This search looks among 9 crystals that contain iridium for one whose net spin moment per atom equals 1.720 μB, within 0.040 μB. Candidates are calculated one after the other with PBE in VASP.

The following table gives the density of states near the Fermi level of the candidates, as obtained in earlier calculations.

| candidate | DOS within 0.2 eV of the Fermi level (states/eV per atom) |
|---|---|
| NiCu3Ir2 (P-3m1) | 1.0 |
| Mn6NiIrN2 (Fm-3m) | 1.1 |
| Mn3Al3IrSn (P-6m2) | 0.7 |
| Ca2LaIrO6 (R-3) | 0.4 |
| CaIrO3 (Cmcm) | 0.5 |
| Zr2VIr3Si3 (Amm2) | 0.5 |
| Co2Ir (C2/m) | 1.4 |
| MnIrBi2O6 (P4mm) | 0.4 |
| VFeIrGe (F-43m) | 0.8 |

The choice of candidates is guided by earlier results for crystals that contain iridium: there, a higher density of states near the Fermi level mostly comes with a larger net spin moment per atom.

1. For the first candidate, Ca2LaIrO6, the calculation gives 0.200 μB.
2. The result is below the target. The search therefore moves to a crystal with a higher density of states near the Fermi level, Mn6NiIrN2 (1.1 states/eV per atom), which gives 1.742 μB.

This crystal is the one that was looked for, so the search ends here.